I looked among 10 crystals of space group C2/m for a mean nearest-neighbour distance of 1.8761 Å, within 0.0300 Å. The mean nearest-neighbour distance was calculated for one candidate after another, with AM05 in VASP 6.6.1. The mean atomic mass of each candidate is already known and is listed below.

| candidate | mean atomic mass (u) |
|---|---|
| Zr3HfO8 | 48 |
| Ba2TaBiO6 | 76 |
| Ti2SiGe | 49 |
| SiGe2 | 58 |
| Nb2O5 | 38 |
| V2NiS4 | 41 |
| SnPb3Te4 | 156 |
| CdPbS2 | 96 |
| Ge3SnSe4 | 82 |
| SnPb3S4 | 109 |

For crystals of space group C2/m, earlier results indicate that a higher mean atomic mass mostly goes with a larger mean nearest-neighbour distance, and I chose the candidates with this in mind. The first candidate is Ti2SiGe, and its mean nearest-neighbour distance comes out as 2.6181 Å. Since the result is too high, the next candidate has a lower mean atomic mass. I chose V2NiS4 (41 u), which gives 2.2955 Å. Too high, so I looked for a lower mean atomic mass and took Nb2O5 (38 u). The result is 1.8567 Å. So this is the crystal that the search was meant to find, reached after three runs.